The aim is to find the share of Se replaced by S at which the lattice parameter a of Ga2TeSe2 (I4_1md) equals 7.33 Å to within 0.01 Å. I use PET-MAD-S 1.6 calculations carried out with UPET 0.3.1. The settings available to me were 0, 25, 50, 75 and 100 %, and I have no results in between.

A first calculation at 25 % results in 7.28 Å.

The value lies below the target. With only one point I cannot tell the direction, so I try 75 % next and obtain 7.18 Å.

The last two runs, joined by a straight line, put the target at roughly 0 %. At 0 %, the nearest available setting, I find 7.33 Å.

This matches the target of 7.33 Å within the tolerance, so I stopped the search after three runs.